Question: which of 11 crystals that contain magnesium has a shear modulus of 63 GPa, within 1 GPa? The shear modulus is calculated one candidate at a time with PET-MAD-S 1.6 in UPET. Known mean nearest-neighbour distances of the candidates, from earlier calculations:

| candidate | mean nearest-neighbour distance (Å) |
|---|---|
| MgSc4ZnSe8 (F-43m) | 2.5654 |
| LuMg (WC type) | 3.3206 |
| Mg2CdHg2Te5 (C222) | 2.8131 |
| MgZn2SeS2 (I-4m2) | 2.3870 |
| MgZn2CdS4 (P-42m) | 2.3849 |
| Mg2Hg3Te4S (Cm) | 2.7092 |
| MgZnSnSe4 (I-4) | 2.4920 |
| Mg5Te4S (R3m) | 2.6869 |
| La4MgZn3 (Im-3m) | 3.2929 |
| MgCu4S5 (I-4) | 2.2570 |
| MgIn2O4 (spinel) | 2.0722 |

Among crystals that contain magnesium, a larger mean nearest-neighbour distance has mostly gone with a lower shear modulus in earlier results. The search uses this to pick candidates.

1. First candidate: LuMg, shear modulus 14 GPa.
2. Below target. Next is MgIn2O4, with a smaller mean nearest-neighbour distance of 2.0722 Å: 63 GPa.

This crystal matches the target within the tolerance, which ends the search after two runs.